We search 12 crystals that contain phosphorus for one with a minimum direct gap of 4.119 eV within 0.080 eV, calculating minimum direct gap with HISS in the unnamed plane-wave code for one candidate at a time. Crystal structures were relaxed beforehand with r2SCAN. The candidates and their known mean atomic mass:

```
candidate          mean atomic mass (u)
BP (wurtzite)                     20.89
Al2In2AsP3 (Amm2)                 56.43
Ga2CuPSe2 (I-4m2)                 65.32
BeAl2SiP4 (I-42m)                 26.87
Al3GaP2N2 (P3m1)                  30.08
AlP (P4_2/mnm)                    28.98
MgCdGe2P4 (I-4)                   50.73
CdSiP2 (I-42d)                    50.61
B3SbAsP (P3m1)                    43.35
Ga7As6P (R3m)                     69.18
Ga3In2As2P3 (R3m)                 68.16
Ga6Sb5P (Pmm2)                    88.18
```

Earlier results for crystals that contain phosphorus show that a higher mean atomic mass mostly accompanies a smaller minimum direct gap. This trend guides the choice of candidates. The first calculation, for Ga7As6P, yields 1.893 eV. The result is too low. Next is a crystal with a lower mean atomic mass: BP, with 20.89 u. It gives 4.070 eV. As this result lies within tolerance of the target value, this crystal is the one sought.